**Searching among crystals with the cubic Laves structure for a given transverse speed of sound**

In this exercise, the transverse speed of sound of 12 crystals with the cubic Laves structure is calculated candidate by candidate with r2SCAN in VASP, until one is found at 2.783 km/s within 0.080 km/s. The mean atomic mass of each candidate is already known and is listed below.

| candidate | mean atomic mass (u) |
|---|---|
| ZrCo2 | 69.70 |
| ScAl2 | 32.97 |
| YNi2 | 68.76 |
| ZrCr2 | 65.07 |
| TaV2 | 94.28 |
| LaAl2 | 64.29 |
| SrPd2 | 100.15 |
| V2W | 95.24 |
| BaAl2 | 63.76 |
| YAl2 | 47.62 |
| MgW2 | 130.66 |
| CaPd2 | 84.31 |

Earlier results for crystals with the cubic Laves structure show that those with a higher mean atomic mass mostly have a lower transverse speed of sound. This guides the choice of the next candidate.

1. For CaPd2, the first candidate, the transverse speed of sound is found to be 2.323 km/s.
2. The result falls short of the target. We therefore turn to YNi2, whose mean atomic mass is lower at 68.76 u, and obtain 2.550 km/s.
3. Assuming a straight-line relation between the last two results, we arrive at a mean atomic mass of about 52.80 u. Taking YAl2, at 47.62 u the nearest remaining, we find 4.122 km/s.
4. A straight line through the last two results puts the target at a mean atomic mass of about 65.63 u. Of the remaining candidates, ZrCr2 comes nearest (65.07 u), and it gives 2.658 km/s.
5. A linear estimate from the last two results places the target near a mean atomic mass of 63.58 u. The closest remaining candidate is BaAl2, with 63.76 u. It yields 2.822 km/s.

The result matches the target of 2.783 km/s within the tolerance, so this is the crystal we were looking for.